Among 13 crystals that contain aluminium, we look for one whose band gap comes to 1.190 eV, with a tolerance of 0.080 eV. We compute the band gap candidate by candidate, using PBE in the unnamed plane-wave code. Earlier calculations give the mean nearest-neighbour distance of each candidate, as listed below.

<table>
<tr><th>candidate</th><th>mean nearest-neighbour distance (Å)</th></tr>
<tr><td>Y4AlGaN6 (Cm)</td><td>2.0729</td></tr>
<tr><td>LuSc2AlO6 (R3)</td><td>2.0080</td></tr>
<tr><td>Al2InBN4 (P3m1)</td><td>1.8006</td></tr>
<tr><td>AlGaIn3P3N2 (Cm)</td><td>2.1811</td></tr>
<tr><td>ScAlIn2N4 (Pmmm)</td><td>2.2239</td></tr>
<tr><td>Y2AlGa2InN6 (P1)</td><td>2.0083</td></tr>
<tr><td>ScAl (CsCl type)</td><td>2.9277</td></tr>
<tr><td>Al2Ga3InN6 (P-4m2)</td><td>1.9601</td></tr>
<tr><td>TiAl2CoCu2 (Amm2)</td><td>2.4891</td></tr>
<tr><td>Al2Sb2AsP3 (Amm2)</td><td>2.4621</td></tr>
<tr><td>AlGaSb4N6 (Cm)</td><td>1.9936</td></tr>
<tr><td>LiAl (Fd-3m)</td><td>2.7523</td></tr>
<tr><td>Al5GaP6 (C2/m)</td><td>2.5271</td></tr>
</table>

To choose the next candidate, I rely on earlier results for crystals that contain aluminium: those with a larger mean nearest-neighbour distance mostly have a smaller band gap.

We begin the search with Al2Sb2AsP3. Its band gap comes out as 0.000 eV. This is below the target, so we pick a crystal with a smaller mean nearest-neighbour distance next: AlGaIn3P3N2, with a mean nearest-neighbour distance of 2.1811 Å. It gives 0.000 eV. Since the last value is too low, the next candidate is Al2InBN4, with a smaller mean nearest-neighbour distance of 1.8006 Å. We obtain 1.114 eV. That is close enough to 1.190 eV, and the search ends with this crystal.